At which biaxial strain in the (0001) plane does the mean nearest-neighbour distance of AlN (wurtzite) reach 1.8641 Å, within 0.0010 Å? We answer this with LDA calculations in CP2K 2026.2. We can only run the calculation at -0.75, 0, +0.75 and +1.5 %. No other settings are available.

We begin with 0 % and obtain 1.8722 Å.

The last run gives a value that is too high. The next setting follows from the fact that stretching a crystal usually moves its atoms apart. It is -0.75 %, and it gives 1.8636 Å.

This is close enough to 1.8641 Å. The search ends after two runs.